Screening crystals of space group Cm for a wanted band gap

Using SIESTA with PBE+D3(BJ), candidates among 11 crystals of space group Cm are calculated one by one until one has a band gap of 0.58 eV, within 0.03 eV. From previous calculations, the formation energy of each candidate is listed below.

\begin{tabular}{lr}
\hline
candidate & formation energy (eV/atom) \\
\hline
Ga8TeSe6S & -0.5703 \\
Sn5Se7S3 & -0.4441 \\
Al2GaInTeSe3 & -0.5350 \\
AlGa2In3N6 & -0.4843 \\
Mg2Zn2Cd2S5O & -1.0921 \\
Al2GaInO6 & -2.2579 \\
ZnIn2Te3Se & -0.3459 \\
Sn3Se2S4 & -0.4923 \\
Al3In3Se4S2 & -0.6524 \\
Al3Ga2InSe4S2 & -0.6890 \\
Mg4Cd2Te3Se2S & -0.8258 \\
\hline
\end{tabular}

Guide for the choice: in earlier results for crystals of space group Cm, a higher formation energy mostly comes with a smaller band gap.

First candidate: Al3In3Se4S2, with a band gap of 1.07 eV. The result is above target. Next comes ZnIn2Te3Se, whose formation energy is higher at −0.3459 eV/atom, and it gives 0.58 eV. Close enough to 0.58 eV, so this crystal is the answer. Stopped after two runs.